The density of VW2Si3Ge3 (Cm) as a function of biaxial strain in the (001) plane, and where it meets the target

At what biaxial strain in the (001) plane does the density of VW2Si3Ge3 (Cm) come to 10.271 g/cm³, within 0.040 g/cm³? Calculations with PET-MAD-S 1.6 in UPET 0.3.1 will settle this. The calculations are limited to a fixed set of settings, namely -4.5, -3, -1.5 and 0 %, and no values in between are available.

A first run at 0 % yields 9.557 g/cm³. The value so far is too low. Since stretching a crystal usually lowers its density, the next setting should lie on the side this indicates, and so we take −3 %, which gives 10.042 g/cm³. The straight line through the two most recent results crosses the target close to −4.4 %. So we run at −4.5 %, the nearest setting, and get 10.282 g/cm³. The result is close enough to the target of 10.271 g/cm³, and no further runs are needed.

The following table gathers the runs from the preceding steps, kept in their original order.

| strain (%) | density (g/cm³) |
|---|---|
| 0 | 9.557 |
| −3 | 10.042 |
| −4.5 | 10.282 |